Looking through crystals that contain germanium for a given band gap

I used PBEsol+U in VASP 6.6.1 to find which of 8 crystals that contain germanium reaches a band gap of 1.57 eV. The tolerance was 0.10 eV, and each run covered one candidate. I took structures that had already been relaxed with PBEsol. The candidates and their known mean atomic mass:

| candidate | structure | mean atomic mass (u) |
|---|---|---|
| ZrGeO4 | P2/c | 38.0 |
| YRu2Ge2 | I4/mmm | 87.3 |
| Mn2MoGeO7 | Cm | 35.5 |
| LaRu2Ge2 | I4/mmm | 97.3 |
| HfGeO4 | P-4m2 | 52.5 |
| GdYGe2 | Amm2 | 97.9 |
| HoRu2Ge2 | I4/mmm | 102.5 |
| ZrHfTiGeO8 | I-4 | 43.2 |

Earlier results tell us something about crystals that contain germanium. When the mean atomic mass is higher, the band gap is mostly smaller. I relied on that.

HoRu2Ge2 came first. Its band gap is 0.00 eV.

The result is below the target. I moved to a crystal with a lower mean atomic mass, HfGeO4 with 52.5 u. It comes out at 1.01 eV.

This falls short. ZrHfTiGeO8 has a lower mean atomic mass, 43.2 u, so I tried it next. It gives 3.61 eV.

The short answer is that the search found nothing. In total it took three runs. Based on what we computed and on the search rule, the mean atomic mass we need lies between 43.2 u and 52.5 u. I went through the candidates we had not tried yet. None of them has a mean atomic mass in that range. The best we got was 1.01 eV, for HfGeO4.